The pressure at which BN (wurtzite) attains a chosen basal-plane lattice thermal conductivity at 300 K

Here the question is at which pressure the basal-plane lattice thermal conductivity at 300 K of BN (wurtzite) comes to 712.34 W/(m K) (within 5.00 W/(m K)). Calculations with PET-MAD-S 1.6 in UPET provide the answer. Runs are available at 0, 3, 6 and 9 GPa and at no other settings.

The first run, at 9 GPa, gives 786.27 W/(m K).

Because the first run was already at a limit of the range and came out too high, the remaining choices all fall on one side. 3 GPa was next in line and produced 713.45 W/(m K). That result lies within the tolerance, and no further runs were needed. The search took two runs in total.